**The minimum direct gap across crystals that contain cadmium and the search for a target value**

We search 14 crystals that contain cadmium for a minimum direct gap of 1.22 eV. The tolerance is 0.05 eV. Candidates are calculated one at a time with PBE+D3(BJ) in Quantum ESPRESSO. These calculations use structures that were relaxed with PBE. Each candidate's mean atomic mass is known in advance, as follows:

| candidate | structure | mean atomic mass (u) |
|---|---|---|
| Zn2Cd2SeS3 | P3m1 | 66.34 |
| CdZnS2 | Pmc2_1 | 60.48 |
| Zn2CdS3 | P3m1 | 56.56 |
| BeCdSeS | P3m1 | 58.11 |
| Cd5Se2S3 | R3m | 81.62 |
| Mg2Cd2TeSe3 | Pmm2 | 79.74 |
| MgCdSeS | P3m1 | 61.94 |
| Mg3CdSeS3 | Amm2 | 45.06 |
| Lu2CdS4 | spinel | 84.37 |
| Zn2CdTe3 | P3m1 | 104.33 |
| MgCd2Te2S | Imm2 | 89.40 |
| K4CdP2 | R-3m | 47.25 |
| Cd7Se5S2 | R3m | 88.99 |
| CdSeO4 | Cmcm | 42.56 |

For crystals that contain cadmium, mean atomic mass and minimum direct gap tend to move in opposite directions. A higher mean atomic mass mostly means a smaller minimum direct gap. This trend steers the search. First candidate: Zn2CdTe3, with a minimum direct gap of 0.75 eV. Too low. The next choice is Lu2CdS4, whose mean atomic mass is lower, at 84.37 u. Its result is 1.24 eV. This crystal is the one sought. The search took two runs.